The mean nearest-neighbour distance of CdGeAs2 (I-42d) is to be brought to 2.4846 Å, within 0.0005 Å. The required shear strain between [001] and [110] is found by runs with PBEsol, done in the unnamed code. The runs are limited to 0, +1.2, +2.4 and +3.6 %.

At +1.2 %, a first value of 2.4886 Å is obtained.

The value is too high. Which way to go cannot be told from one run. A second run at +3.6 % gives 2.4830 Å.

The target is placed at about +2.9 % by a straight line through the last two runs. The run at +2.4 %, the nearest setting, gives 2.4857 Å.

No setting meets the tolerance. The target of 2.4846 Å lies between the results of +2.4 % and +3.6 %, which are neighbours among the available settings. Neither result is close enough. The nearest is obtained with +2.4 %, at 2.4857 Å. A straight line between the two results reaches the target at about +2.9 %.